### Finding the biaxial strain in the (001) plane that gives Bi2SeO2 (I4/mmm) a set minimum direct gap

For Bi2SeO2 (I4/mmm), the biaxial strain in the (001) plane that gives a minimum direct gap of 1.63 eV, within 0.02 eV, is sought with PBEsol calculations in VASP 6.6.1. Only the settings -1.6, -0.8, 0, +0.8 and +1.6 % are available for runs.

Starting at 0 % gives 1.44 eV.
The value falls short of the target, and the right direction is not yet clear. At +0.8 %, the result is 1.33 eV.
A linear estimate from the last two runs puts the target near -1.38 %. The closest setting, -1.6 %, yields 1.63 eV.
This is within tolerance of the target, 1.63 eV, and the search ends after three runs.